Among 16 crystals that contain magnesium, a crystal with a minimum direct gap of 1.904 eV, within 0.200 eV, was sought. Candidates were calculated one after another using TPSS in VASP 6.6.1. The geometries had been relaxed with a different method, PBEsol, prior to these calculations.

The table below gives the known mean atomic mass of each candidate.

```
candidate            mean atomic mass (u)
MgZnRh4O8 (F-43m)                      45
Mg8Se3S5 (P3m1)                        37
MgCd2S3 (P3m1)                         58
MgCO3 (R-3c)                           17
KNaMg2As2 (P4mm)                       43
Mg5Te4Se (R3m)                         71
Mg2SiO4 (P-3m1)                        20
MgCdSe2 (R-3m)                         74
MgCrO4 (I4_1/amd)                      23
MgAl4SnN6 (Cm)                         28
BaMgAg2P2O8 (P-3m1)                    41
MgTiSe3 (R-3)                          62
Mg2GeH2O5 (Imm2)                       20
Mg3CdO4 (Pm-3m)                        31
Mg2SiGeO6 (Cm)                         25
Mg3Zn2O5 (I4/mmm)                      28
```

Earlier results for crystals that contain magnesium showed that those with a higher mean atomic mass mostly had a smaller minimum direct gap. This guided the choice of candidates. The first candidate was Mg2SiO4, with a minimum direct gap of 4.942 eV. To bring the value down toward the target, MgCd2S3 was taken next for its higher mean atomic mass of 58 u. The result was 1.808 eV. The tolerance was met with this crystal, and the search ended.